# Matching a required band gap within a set of crystals of space group Imm2 that contain selenium

Among 12 crystals of space group Imm2 that contain selenium, we look for one whose band gap is 1.65 eV, to within 0.06 eV. Each candidate is calculated in turn with LDA, using VASP 6.6.1. The following table gives, for each candidate, the formation energy obtained in earlier calculations.

| candidate | formation energy (eV/atom) |
|---|---|
| ZnCdHgSe3 | -0.45 |
| GeSb2Te2Se2 | -0.07 |
| Zn3TeSeS | -0.61 |
| GeBi2Te2Se2 | -0.12 |
| Mg2Zn3Te4Se | -0.61 |
| MgZn2Se3 | -0.84 |
| GeSb2Te3Se | -0.04 |
| Mg4PbSe5 | -1.02 |
| Ag2Bi2Se3S | -0.21 |
| Pb4TeSe3 | -0.33 |
| Zn4PbSe5 | -0.54 |
| Y4Te4SeS | -1.42 |

Within crystals of space group Imm2 that contain selenium, earlier results show a higher formation energy mostly paired with a smaller band gap, and this is what guides the choice here.

1. Starting with GeSb2Te3Se, we find a band gap of 0.00 eV.
2. To bring the value up, we move to a lower formation energy and take MgZn2Se3, at -0.84 eV/atom. The calculation gives 1.63 eV.

The result meets the target of 1.65 eV within the tolerance, and this crystal is the one sought.